### How a crystal with a target substitution energy is picked out from point defects in crystals that contain aluminium

The question is which of 13 point defects in crystals that contain aluminium has a substitution energy of 3.05 eV, within 0.20 eV. It is answered by calculating the substitution energy of the candidates one by one, with r2SCAN in the unnamed code.

From earlier calculations, the distance to the site's neighbours is already available for every candidate. These values are shown below.

| candidate | crystal structure | defect | mean distance to neighbours (Å) |
|---|---|---|---|
| AlIn3B2Sb6 | C222 | Si-doped, cell of 24 atoms | 2.092 |
| AlIn3N4 | Pm | Ge-doped, cell of 32 atoms | 1.924 |
| AlIn5Sb2P4 | P3m1 | S-doped, cell of 36 atoms | 2.623 |
| Al6CoRh2Ru3 | Cmmm | Pt-doped, cell of 48 atoms | 2.629 |
| ScAl3C3 | P6_3/mmc | Pb-doped, cell of 56 atoms | 2.235 |
| AlGa2In5Sb8 | Amm2 | Mg-doped, cell of 32 atoms | 2.789 |
| TiNbAl2Ru4 | R-3m | Ta-doped, cell of 32 atoms | 2.643 |
| AlInB2P4 | Amm2 | Sn-doped, cell of 32 atoms | 2.477 |
| MgAlInO4 | R3m | Ge-doped, cell of 28 atoms | 1.905 |
| Al5GaAs3P3 | P3m1 | Zn-doped, cell of 48 atoms | 2.420 |
| Al4Ga4As5P3 | Pm | Cd-doped, cell of 32 atoms | 2.554 |
| ScAl2In3N6 | P31m | Mg-doped, cell of 36 atoms | 2.067 |
| Ti6AlInC2 | P4/mmm | Si-doped, cell of 40 atoms | 2.869 |

In earlier results for point defects in crystals that contain aluminium, crystals with a larger distance to the site's neighbours mostly showed a lower substitution energy. Candidates are therefore picked with this trend in mind.

First, Mg-doped ScAl2In3N6 is calculated, and a value of -0.07 eV is found. The result lies below the target. For this reason Ge-doped MgAlInO4 is taken next, as its distance to the site's neighbours is smaller (1.905 Å). A value of 5.72 eV is obtained. A straight line through the last two results puts the target at a distance to the site's neighbours of about 1.980 Å. Of the remaining candidates, Ge-doped AlIn3N4 comes nearest, with 1.924 Å, and gives 3.07 eV. The target, 3.05 eV, is met within the tolerance, so the search ends with this crystal after three runs.